**RbBr (CsCl type): finding the biaxial strain in the (001) plane that gives a target static permittivity**

At which biaxial strain in the (001) plane does the static permittivity of RbBr (CsCl type) come to 6.47, within 0.05? This is determined here by calculations with LDA, carried out in Quantum ESPRESSO. Only the settings -2, -1, 0, +1 and +2 % were available for the runs.

A first calculation at 0 % returns 6.83.

The first value lies above the target, but with only one point the direction is unclear. A second run at -1 % gives 6.62.

From the last two runs, a linear estimate puts the target at about -1.7 %. The closest setting available is -2 %, and there the result is 6.45.

This is within the tolerance of the target, so the search ends here.